**Selection by band gap among crystals that contain scandium**

The search concerns which of 10 crystals that contain scandium has a band gap of 2.18 eV to within 0.20 eV. Candidates are evaluated one by one using PBEsol in VASP.

Earlier calculations provide the formation energy of every candidate, and these values are collected below.

| candidate | structure | formation energy (eV/atom) |
|---|---|---|
| ScB3N4 | P-43m | −0.785 |
| Sc2SeSO | P6_3mc | −2.344 |
| YSc2AlN4 | C2/m | −1.698 |
| ScInBi2O6 | R-3 | −1.927 |
| Sc2CdO4 | spinel | −2.924 |
| Sc3AlO6 | R3 | −3.472 |
| YScO3 | Pnma | −3.667 |
| Sc2InBiO6 | Cm | −2.488 |
| Sc3Al2InN6 | Pmm2 | −1.366 |
| LuYSc2O6 | P3m1 | −3.615 |

In previous results for crystals that contain scandium, the formation energy and the band gap tend to move in opposite directions, so a higher formation energy is taken to indicate a smaller band gap when candidates are selected.

Sc2SeSO is calculated first and gives 0.35 eV.

Since this result is too low, a crystal with a lower formation energy is selected next: Sc3AlO6, with −3.472 eV/atom, which gives 4.35 eV.

A linear estimate from the last two results puts the target near a formation energy of −2.860 eV/atom. The nearest remaining candidate, Sc2CdO4, with −2.924 eV/atom, yields 2.79 eV.

A straight line through the last two results places the target at a formation energy of about −2.710 eV/atom. Of the remaining candidates, Sc2InBiO6 (−2.488 eV/atom) lies closest and gives 2.39 eV.

The search was concluded without a match. Based on the results obtained and the selection rule applied, the sought crystal is expected to have a formation energy between −2.488 eV/atom and −2.344 eV/atom, but no untried candidate falls within this interval. The closest result, 2.39 eV, was obtained for Sc2InBiO6.